## Determination of the biaxial strain in the (0001) plane at which Si5SnC6 (R3) attains a specified band gap

This entry documents a search for the biaxial strain in the (0001) plane at which Si5SnC6 (R3) attains a band gap of 2.11 eV (tolerance 0.02 eV), using PBEsol in VASP. Results exist for the settings -1.6, -0.8, 0, +0.8 and +1.6 % only. Intermediate settings were not computed.

The run at 0 %, the first of the series, gives 2.22 eV.

The result lies above the target. To establish the direction, a second calculation is performed at -0.8 %, which yields 2.12 eV.

The search therefore ends, having required two runs in total.